HfO2 (P4_2/nmc): vary thickness of a film with (100) faces until the electron affinity is 2.099 eV (tolerance 0.020 eV). Calculated with PBEsol using VASP 6.6.1. Runs are available only at 3.6, 7.1, 10.7 and 14.2 Å.

At 10.7 Å: 1.996 eV.
Below target, direction unknown from one point. Second run at 14.2 Å gives 1.948 eV.
Reverse direction, to 7.1 Å: 2.107 eV.
The result is close enough to 2.099 eV. Search ends.

Run list, in order of execution:

| thickness (Å) | electron affinity (eV) |
|---|---|
| 10.7 | 1.996 |
| 14.2 | 1.948 |
| 7.1 | 2.107 |